ZrSiO4 (I4_1/amd): finding the biaxial strain in the (100) plane that gives a chosen mean nearest-neighbour distance

At which biaxial strain in the (100) plane does the mean nearest-neighbour distance of ZrSiO4 (I4_1/amd) come to 1.7100 Å, within 0.0010 Å? I answered this with PBE calculations in Quantum ESPRESSO. The settings are limited to -1.5, 0, +1.5 and +3 %, so any run has to use one of them.

I began with a run at 0 % and got 1.7248 Å.

At this point the result was too high. It is known that stretching a crystal usually moves its atoms apart, and that told me which side to search on. The next setting was -1.5 %, with a result of 1.7098 Å.

Since this lies within the tolerance, no further runs were needed. The search took two runs in total.